WMoSeS3 (P3m1): the biaxial strain in the (0001) plane required for a prescribed effective hole mass

The aim was to find the biaxial strain in the (0001) plane that brings the effective hole mass of WMoSeS3 (P3m1) to 0.795 mₑ, within a tolerance of 0.008 mₑ, on the basis of optB88-vdW calculations carried out in CP2K. Runs can be carried out only at -1, 0, +1 and +2 %, with no intermediate settings.

The search starts at +2 % with a result of 0.700 mₑ.

With the first run placed at one end of the range of settings and its result too low, all remaining candidates lie on a single side. Among them, 0 % comes next, and it gives 0.790 mₑ.

With this result inside the tolerance, the search stops, having taken two runs in total.